**Target mean nearest-neighbour distance of Al2O3 (R-3c): scan over pressure**

The aim was to find the pressure at which the mean nearest-neighbour distance of Al2O3 (R-3c) reached 1.849 Å, within 0.002 Å. This was answered with PBEsol calculations in VASP. The set of settings was fixed in advance at 0, 5, 10, 15 and 20 GPa, so runs could be made at these values only.

At 0 GPa, the first run gave 1.862 Å.

The result up to this point was too high, and pressure usually brings the atoms closer together. The search therefore went on with 5 GPa, which gave 1.849 Å.

This was within the tolerance, and the search ended after two runs.